### The maximum zone-centre phonon frequency without LO shift of GaAs (wurtzite) as a function of biaxial strain in the (0001) plane

Calculations with GFN1-xTB in tblite serve to find the biaxial strain in the (0001) plane that brings the maximum zone-centre phonon frequency without LO shift of GaAs (wurtzite) to 210 cm⁻¹, to within 1 cm⁻¹. Calculations are available only at -1.5, -0.75, 0, +0.75 and +1.5 %, so the answer must be chosen from these settings.

The first run, at 0 %, gives 216 cm⁻¹.

The value is above the target. As a single point gives no direction, the next run is at -1.5 %, which yields 229 cm⁻¹.

The last two points, joined by a straight line, meet the target at roughly +0.69 %. The closest available setting is +0.75 %, with a result of 210 cm⁻¹.

With this result inside the tolerance, the search stops.